Target: a mean nearest-neighbour distance of 2.279 Å for LiF (rock salt), within 0.020 Å. To get there, the share of Li replaced by Na is changed and each run is calculated in the unnamed plane-wave code with PBE. Runs can be done only at 0, 25, 75 and 100 %.

First run at 100 %: 2.351 Å. First run used the outermost setting, and the value was too high. That leaves settings on one side only. Next: 25 %, which gives 2.143 Å. The last two runs, joined by a straight line, put the target near 74 %. Next is 75 %, the nearest available, with 2.293 Å. This meets the target of 2.279 Å. Search ends.